The aim is to find which of 10 sheets that contain titanium has a work function of 4.707 eV within 0.040 eV. Calculations with PBEsol in Quantum ESPRESSO treat the candidates one after the other. For each candidate, the mean nearest-neighbour distance is known from earlier calculations, as the following table shows.

```
candidate   mean nearest-neighbour distance (Å)
Ti2Se3S                                  2.4603
TiWSe4                                   2.5240
TiMoTe2Se2                               2.5926
Ti2Te3S                                  2.5731
TiS2                                     2.4019
TiSnSe4                                  2.5807
TiTaTe2S2                                2.5373
TiTe2                                    2.7442
TiMo2Se6                                 2.5024
TiWTe4                                   2.7294
```

The choice of candidates follows a trend seen in earlier results for sheets that contain titanium. In these, a larger mean nearest-neighbour distance usually comes with a smaller work function.

For TiMo2Se6, the first candidate, the calculation gives 5.175 eV.

To bring the value down, we move to TiMoTe2Se2, which has a larger mean nearest-neighbour distance (2.5926 Å). Its result is 4.683 eV.

The value matches the target of 4.707 eV within the tolerance, so this crystal ends the search after two runs.